## Selecting a crystal from the crystals that contain strontium by its band gap

To find a crystal among 13 crystals that contain strontium with a band gap of 3.580 eV (within 0.200 eV), candidates were calculated one after another at the r2SCAN level using GPAW. The mean nearest-neighbour distance of each candidate is known from earlier calculations and is listed in the following table.

| candidate | structure | mean nearest-neighbour distance (Å) |
|---|---|---|
| SrLi3InTe4 | P-43m | 2.8778 |
| SrRu2O6 | P-31m | 1.9932 |
| SrTiAl2O6 | R32 | 1.9075 |
| KSrGeO3F | P-6m2 | 2.0326 |
| SrSbP | P4/nmm | 2.6522 |
| SrSi2 | P6/mmm | 2.6958 |
| RbSr3AsSe2 | P4/mmm | 3.0996 |
| Ba3SrCa2Mo2O12 | P-4m2 | 2.1547 |
| Sr2HfSnO6 | Fm-3m | 2.2054 |
| Sr2Pd4SbAs2P | P4mm | 2.6811 |
| SrCN2 | R-3m | 1.5799 |
| SrSnB2O6 | R-3 | 1.5602 |
| SrHfAl2O6 | P4/mmm | 1.9778 |

The choice among the candidates is guided by earlier results for crystals that contain strontium, in which a larger mean nearest-neighbour distance mostly came with a smaller band gap. A first calculation for SrHfAl2O6 gives 2.574 eV. Since the result falls short of the target, we moved to a smaller mean nearest-neighbour distance and calculated SrCN2 (1.5799 Å), obtaining 3.570 eV. With this result, the search has found the crystal it was looking for, after two runs.